The question is at which thickness of a film with (010) faces the band gap of Li2Ga2Se3S (Cm) reaches 2.71 eV, within 0.09 eV. Calculations with PBEsol in GPAW provide the answer. Only the settings 3.9, 5.9, 7.9 and 9.8 Å can be examined, as the runs are restricted to these values.

A first run at 9.8 Å produces 1.03 eV. With the first run placed at one end of the range of settings and its result too low, the remaining candidates all lay on one side, and the following run, at 5.9 Å, gave 1.53 eV. Since the change was in the right direction but too small, a run at 3.9 Å follows, which gives 2.76 eV. This lies within the tolerance, and the search ended there.